Finding a match for a specified band gap among crystals of space group I-42d

The goal was to identify which of 9 crystals of space group I-42d has a band gap of 2.0 eV to within 0.1 eV. For this purpose, the band gap was calculated with HSE06 in VASP, one candidate after another. The table below lists the volume per atom of each candidate, as known from earlier calculations.

```
candidate  volume per atom (Å³)
AlAgSe2                    24.7
ZnSnSb2                    31.5
AlAgO2                     12.7
MgGeSb2                    31.3
CaPbP2                     29.7
AlAgS2                     21.3
ZnGeP2                     20.1
AlAgTe2                    30.8
Ga2GeSe                    24.0
```

For crystals of space group I-42d, a larger volume per atom has mostly been found alongside a smaller band gap in earlier results, which informed the order in which candidates were examined. The initial calculation, for ZnSnSb2, gives 0.5 eV. The value falls short of the target, and we therefore selected ZnGeP2, whose volume per atom of 20.1 Å³ is smaller. Its calculation gives 2.0 eV. This candidate is accordingly the crystal in question, which brought the search to an end.